Using MACE-MPA-0+D3(BJ) in MACE, we determined the pressure required for the density of AlB3N4 (Imm2) to equal 2.643 g/cm³ within 0.005 g/cm³. Runs are available at 0, 0.5, 1 and 2 GPa and at no other settings.

We began at 1 GPa, which yielded 2.605 g/cm³.

It is known that pressure raises the density. With the current value too low, the search moved to 2 GPa, where the result was 2.645 g/cm³.

The result is within the tolerance, and no further runs were needed. In total the search took two runs.